Aim of this series: the share of Hg replaced by Ag giving ScZrHg6 (P-6m2) a density of states near the Fermi level of 0.643 states/eV per atom within 0.010 states/eV per atom, found from runs with r2SCAN in VASP 6.6.1. Settings available for the runs: 0, 16.7, 50, 83.3 and 100 %. Nothing in between could be run.

The series began at 50 %, with a result of 0.568 states/eV per atom. Since the value was too low and one run gave no direction, the next run was placed at 83.3 %. Result: 0.644 states/eV per atom.

This result was close enough to the target of 0.643 states/eV per atom, within the tolerance, and the search was finished. By interpolation between the runs, the setting for exactly 0.643 states/eV per atom was about 82.9 %.